# Screening crystals that contain oxygen for a target band gap

This memo reports a search among 8 crystals that contain oxygen for one with a band gap of 1.4 eV, to within 0.2 eV. Candidates are calculated one after another with r2SCAN+rVV10 using VASP. Earlier calculations give the formation energy for every candidate, as listed below.

| candidate | formation energy (eV/atom) |
|---|---|
| Pb3TeO6 (Cmcm) | -1.166 |
| MgCdSn2O4 (P4mm) | -1.609 |
| CO (rock salt) | 2.351 |
| HfSnO3 (R-3) | -2.847 |
| V2AlO4 (spinel) | -2.853 |
| Sn2O3 (R-3) | -1.700 |
| ScGaO3 (Pnma) | -3.024 |
| LaLuAl2O6 (Imm2) | -3.701 |

Guided by earlier results for crystals that contain oxygen, where a higher formation energy mostly came with a smaller band gap, the search picks candidates accordingly.

CO was calculated first and gives 0.0 eV. Next, Pb3TeO6, picked for its lower formation energy of -1.166 eV/atom because the last value was too low. It returns 1.4 eV. This is the crystal the search was looking for, so it ends here.